This search looks among 10 crystals of space group I-4m2 for a minimum optical phonon frequency of 36 cm⁻¹, within 4 cm⁻¹, calculating one candidate at a time with PBEsol in VASP 6.6.1. Each candidate's bulk modulus, known from earlier calculations, is given in the following table.

| candidate | bulk modulus (GPa) |
|---|---|
| KLiCdTe2 | 21 |
| KLiHgTe2 | 22 |
| Y2ScInN4 | 178 |
| AlGa2Sb2P | 60 |
| Si2SnC3 | 189 |
| Al2GaSb2As | 58 |
| InAu2Pd | 155 |
| AlB2AsP2 | 124 |
| KLiZnTe2 | 23 |
| AlGa2In2Sb5 | 48 |

For crystals of space group I-4m2, earlier results indicate that the minimum optical phonon frequency is mostly higher where the bulk modulus is higher, which informs the choice of candidate. The first candidate is AlGa2Sb2P, with a minimum optical phonon frequency of 53 cm⁻¹. AlGa2In2Sb5 follows, as its bulk modulus of 48 GPa is lower and the last result was too high. The result is 35 cm⁻¹. This is within the tolerance of the target, so this crystal is the one sought.